# Choosing the biaxial strain in the (0001) plane for a set minimum direct gap in MoSeS (P-6m2)

The task is to find the biaxial strain in the (0001) plane at which MoSeS (P-6m2) has a minimum direct gap of 1.42 eV, within 0.02 eV. The calculations use LDA in CP2K 2026.2. The structures were relaxed with PBE+D3(BJ) before these calculations. The available settings are limited to -0.75, 0, +0.75 and +1.5 %.

The search begins at +0.75 %, which gives 1.37 eV. This is too low. One run does not show which way to go, so a second run follows at +1.5 %. It gives 1.29 eV. The linear estimate from the last two runs is about +0.28 %. The next run uses the nearest available setting, 0 %, and gives 1.45 eV. Neither 0 % nor +0.75 % gives a result within the tolerance. They are neighbours, and 1.42 eV lies between their results. The nearest is 0 %, with 1.45 eV. A straight line between the two reaches the target at about +0.28 %.